PBE calculations in GPAW 26.7.0 are used to find the biaxial strain in the (001) plane at which the density of TaVMoSi6 (P2) equals 6.77 g/cm³ to within 0.02 g/cm³. Runs are available at -2.4, -1.2, 0, +1.2 and +2.4 % and at no other settings.

At 0 %, the starting point, the calculation yields 6.65 g/cm³. The value obtained so far is too low. Since stretching a crystal usually lowers its density, the next run uses −1.2 %, which gives 6.77 g/cm³. The result is close enough to the target of 6.77 g/cm³, and no further runs are needed.